## Adjustment of biaxial strain in the (001) plane to reach a prescribed strain normal to the plane for Co2Pt4Ge3 (Amm2)

At which biaxial strain in the (001) plane does the strain normal to the plane of Co2Pt4Ge3 (Amm2) come to 0.90 %, within 0.10 %? This is answered by MACE-MPA-0 calculations carried out in MACE. Results can be obtained at -1, -0.5, +0.5 and +1 % and at no intermediate or additional settings.

Starting at +0.5 %, the result is -0.62 %. It is known that a crystal that is stretched in a plane usually gets thinner across it. With the current value too low, -0.5 % was therefore chosen next, and 0.66 % was obtained.

The last step went the right way but not far enough, so -1 % is tried next. It gives 1.33 %. The target of 0.90 % is bracketed by the adjacent settings -1 % and -0.5 %, neither of which is close enough. The best available result is therefore 0.66 %, from -0.5 %. A straight line between the two results reaches 0.90 % at approximately -0.68 %.